Tuning the mean nearest-neighbour distance of ZrTaC2 (R-3m) by strain along [0001] under uniaxial stress

Question: at which strain along [0001] under uniaxial stress does the mean nearest-neighbour distance of ZrTaC2 (R-3m) come to 2.2513 Å, within 0.0007 Å? I answer it with PBEsol calculations in VASP. The available settings are -2, -1, 0, +1 and +2 %, and nothing in between.

Starting point +1 %. Result: 2.2576 Å. Current result: too high. Because stretching a crystal usually moves its atoms apart, the next setting is 0 %. It gives 2.2542 Å.

A linear estimate gives about -0.9 %. I take -1 %, the nearest setting, and get 2.2510 Å. That is within the tolerance, so I stop here.